Finding the biaxial strain in the (100) plane that gives Ba2SrTi3O9 (P4mm) a target volume per atom

The goal is the biaxial strain in the (100) plane that brings the volume per atom of Ba2SrTi3O9 (P4mm) to 13.28 Å³, within 0.01 Å³. We calculate with PBE in VASP. For this question, the data set offers runs at 0, +0.5, +1 and +1.5 % and nowhere else.

The search begins at +0.5 %, which gives 13.19 Å³. The value so far is too low. Since stretching a crystal usually gives it more volume, the search moves to +1.5 %, which gives 13.37 Å³. A straight line through the two latest runs hits the target at roughly +1.00 %. At +1 %, the nearest available setting, the result is 13.28 Å³. The target, 13.28 Å³, is reached within the tolerance, and the search stops.

The following table records all runs from this section in the order they ran.

```
strain (%)  volume per atom (Å³)
0.5                        13.19
1.5                        13.37
1                          13.28
```